We want to find the thickness of a film with (11-20) faces at which the mean nearest-neighbour distance of MgZn3Se2S2 (P3m1) reaches 2.3863 Å, within 0.0020 Å. We answer this with calculations using MACE-MPA-0 in MACE 0.3.16. Only the following settings are possible for the runs: 3.9, 5.9, 7.8 and 9.8 Å.

At 3.9 Å, the first run gives 2.3433 Å. The search started at one end of the range, and the result was too low. That leaves only the settings on one side. I chose 7.8 Å for the next run. The result was 2.3717 Å. The last change was in the right direction. It was not enough, so we go on to 9.8 Å. This gives 2.3854 Å. That is close enough to the target of 2.3863 Å. The search stops here.